## Dependence of the density of TiO2 (P2_1/c) on the pressure

I looked for the pressure at which the density of TiO2 (P2_1/c) reaches 4.720 g/cm³, within 0.020 g/cm³, by calculating it with PET-MAD-S 1.6 in UPET 0.3.1. Only 0, 4, 8, 12 and 16 GPa can be used as settings.

A first run at 12 GPa results in 4.869 g/cm³.

I found the value to be too high. As pressure raises the density, the next setting to try was 4 GPa, and it gave 4.634 g/cm³.

A linear estimate from the last two points gives about 6.9 GPa, so I chose the nearest available setting, 8 GPa. This yields 4.733 g/cm³.

This is within the tolerance of the target, so I stopped the search here.

All runs discussed above are listed in the table that follows, from first to last.

\begin{tabular}{lr}
\hline
pressure (GPa) & density (g/cm³) \\
\hline
12 & 4.869 \\
4 & 4.634 \\
8 & 4.733 \\
\hline
\end{tabular}